For MnNiPdPt (Pmmm), the aim is a lattice parameter c of 3.7335 Å, within 0.0070 Å, and the quantity to be varied is the pressure. The calculations were carried out at the PET-OMat-S level in UPET 0.3.1. Calculations are, however, available only at 0, 4, 8 and 16 GPa, so the answer must be drawn from these settings alone.

At 0 GPa, the calculation yields 3.8754 Å. 4 GPa is the setting taken next. The reasoning is straightforward: the value is at present too high, and pressure usually shortens the lattice parameters. At 4 GPa the calculation gives 3.8440 Å. A straight line through the last two runs reaches the target at about 18.1 GPa. The nearest available setting is 16 GPa, which gives 3.7340 Å. This agrees with the target of 3.7335 Å to within the tolerance, and the search ends after three runs.